We sought, among 11 crystals that contain sulfur, a crystal with a minimum direct gap of 4.3 eV, within 0.1 eV. The minimum direct gap was calculated for one candidate at a time with evGW@r2SCAN in VASP 6.6.1. The atomic positions and cell parameters used were those obtained from a previous r2SCAN relaxation.

The candidates and their known mean atomic mass are as follows.

```
candidate,mean atomic mass (u)
LiAlS2 (P6_3/mmc),24.5
Hf3SnS8 (P2),75.9
LaNbS4 (I4_1/a),60.0
ZnS (P6_3mc),48.7
TiSnS4 (P-4m2),49.1
CdHgSeS (Pmm2),106.0
AlAuS2 (P6_3/mmc),72.0
AlCuS2 (P6_3/mmc),38.7
PtSnS4 (P-4m2),73.7
AlAgS2 (P6_3/mmc),49.7
KInP2S7 (C2),40.0
```

Earlier results for crystals that contain sulfur show that those with a higher mean atomic mass mostly have a smaller minimum direct gap, and this trend was used to guide the choice of candidates. For AlAgS2, taken first, the result is 3.4 eV. This is too low, so a crystal with a lower mean atomic mass was chosen next: AlCuS2, with a mean atomic mass of 38.7 u. It gives 2.8 eV. The result for AlCuS2 moved away from the target, contrary to the rule of thumb, so the mean atomic mass is evidently not the only factor. Since the result is too low, a candidate with a lower mean atomic mass was selected, namely LiAlS2 (24.5 u), which gives 4.3 eV. This is the crystal sought, identified after three runs.